### Adjusting biaxial strain in the (001) plane to reach a set density for HfV3O8 (Pmmm)

The density of HfV3O8 (Pmmm) is to be brought to 5.76 g/cm³ (tolerance 0.02 g/cm³) by varying the biaxial strain in the (001) plane. Each run uses MACE-MPA-0 in MACE. Settings that can be run are limited to 0, +1.5, +3 and +4.5 %.

Run 1, at +1.5 %, gives 5.64 g/cm³.

The value is too low. Stretching a crystal usually lowers its density, so the search moves to 0 %, which gives 5.77 g/cm³.

The target was 5.76 g/cm³, and this result is within tolerance. Done.